The aim is to find the strain along [11-20] under uniaxial stress at which HfTeS (P3m1) attains a Fermi velocity of 3.75 ×10⁵ m/s (tolerance 0.03 ×10⁵ m/s). Calculations with LDA in GPAW are used to answer this. The structures used here are those obtained from an earlier relaxation with PBE+D3(BJ). The runs were restricted to -2, -1, 0, +1 and +2 %, and no other settings can be evaluated.

The run at 0 % returns 3.96 ×10⁵ m/s. The first value lies above the target. To determine which way to proceed, a second calculation is made at -1 %, giving 4.11 ×10⁵ m/s. From the last two runs, a linear estimate puts the target at approximately +1.4 %. The nearest setting that can be used is +1 %, which gives 3.85 ×10⁵ m/s. The straight line through the previous two results meets the target at about +1.8 %. Taking the nearest available setting, +2 %, the value obtained is 3.76 ×10⁵ m/s. This meets the target within the tolerance. The search concludes after four runs.